A volume per atom of 23.95 Å³, within 0.70 Å³, is wanted from one of 14 crystals that contain antimony. Calculations with MACE-MPA-0 in MACE 0.3.16 test the candidates one after another. The mean atomic mass of every candidate is known in advance. It is listed below.

| candidate | mean atomic mass (u) |
|---|---|
| AlGa2In3Sb6 (P31m) | 103.45 |
| CdSb2O6 (P-31m) | 50.21 |
| AlGa2SbP2 (P3m1) | 58.36 |
| SbO2 (Pna2_1) | 51.25 |
| Ga2InSb2P (I-4m2) | 88.13 |
| Cu3SbS4 (P-43m) | 55.08 |
| Cu3SbSe4 (I-42m) | 78.54 |
| AuPdBi4Sb4 (C222) | 162.63 |
| Ga2In2Sb3As (Pm) | 101.16 |
| Li2SbOF5 (P3_1) | 27.40 |
| In4Sb2PN (R3m) | 93.47 |
| B2SbP (P-4m2) | 43.59 |
| Al4SbAsP2 (P-42m) | 45.82 |
| GaBSbP (P3m1) | 58.32 |

In crystals that contain antimony, a higher mean atomic mass tends to come with a larger volume per atom. Earlier results show this, and it steers the next pick. The first calculation, for Al4SbAsP2, gives a volume per atom of 23.24 Å³. The result falls short of the target, so a higher mean atomic mass is needed. CdSb2O6 has 50.21 u and gives 13.40 Å³. With CdSb2O6, the value moved away from the target. So the mean atomic mass does not settle the result by itself. We keep searching. Since the value is too low, the next candidate has a higher mean atomic mass. That is Ga2In2Sb3As, with 101.16 u. Its result is 31.50 Å³. Assuming a straight line through the last two results, the target lies at a mean atomic mass of about 79.91 u. We pick Cu3SbSe4, whose mean atomic mass of 78.54 u is closest, and get 23.61 Å³. That matches the target of 23.95 Å³. The search ends here.